This study searches 13 crystals that contain magnesium for a formation energy of -1.4548 eV/atom within 0.1000 eV/atom. Each candidate is evaluated in turn with PBEsol as implemented in VASP.

Previously computed values of the mean nearest-neighbour distance are collected for all candidates in the following table.

| candidate | structure | mean nearest-neighbour distance (Å) |
|---|---|---|
| Mg4Se3S | P3m1 | 2.5183 |
| Mg4NiAg3Sb4 | P-43m | 2.6753 |
| MgAl4CoO8 | F-43m | 1.9214 |
| MgBe3Se4 | P-43m | 2.2923 |
| YMg2B6 | Cmmm | 2.0337 |
| MgGaSe2I | P2/m | 2.6152 |
| MgAu2Sn2Pb | R3m | 2.7963 |
| Mg2GeSe2O2 | Cm | 2.0006 |
| Mg5ZnCdSe7 | Imm2 | 2.7012 |
| Mg3Zn2CdSe3S3 | P31m | 2.4111 |
| Lu2MgHfO6 | R3 | 2.0766 |
| Li4Mg4BiAs3 | P-43m | 2.7085 |
| Mg2ZnCdS2O2 | Pm | 2.0945 |

Previous results for crystals that contain magnesium reveal a positive correlation: those with a larger mean nearest-neighbour distance mostly exhibit a higher formation energy. This informs the order of evaluation. The initial calculation, for Lu2MgHfO6, returns a formation energy of -3.4413 eV/atom. The result is below the target, so Li4Mg4BiAs3, with a larger mean nearest-neighbour distance of 2.7085 Å, is calculated next and gives -0.6399 eV/atom. The last two results, joined by a straight line, point to a mean nearest-neighbour distance of about 2.5247 Å. Among the candidates left, Mg4Se3S is nearest, with 2.5183 Å, and gives -1.2645 eV/atom. A linear estimate based on the two latest results gives a mean nearest-neighbour distance of about 2.4604 Å. The closest remaining crystal, Mg3Zn2CdSe3S3 (2.4111 Å), yields -1.0099 eV/atom. With Mg3Zn2CdSe3S3, the result diverges from the target despite the rule of thumb, suggesting that factors other than the mean nearest-neighbour distance also play a role. The search goes on. With the value too high, a smaller mean nearest-neighbour distance is sought, and MgBe3Se4 (2.2923 Å) is selected. It returns -0.8318 eV/atom. MgBe3Se4 does not follow the expected trend, as its result lies further from the target. Evidently the mean nearest-neighbour distance is not decisive on its own, and further candidates are calculated. Since the result lies above the target, the next candidate should have a smaller mean nearest-neighbour distance. The choice is Mg2ZnCdS2O2 (2.0945 Å), giving -1.4640 eV/atom. As this matches the target within the tolerance, the crystal sought has been found and the search terminates.